Calculations with MACE-MPA-0 in MACE were used to find the pressure at which the density of MnCo2Si (Heusler) came to 7.665 g/cm³, to within 0.010 g/cm³. Runs were available for 0, 2.5, 5 and 7.5 GPa, and only for these.

Starting at 0 GPa, the calculation returned 7.575 g/cm³.

2.5 GPa was run next and gave 7.670 g/cm³. It lay on the side indicated by physics, since pressure raises the density and the value so far had been too low.

Since this met the target within the tolerance, the search was complete after two runs.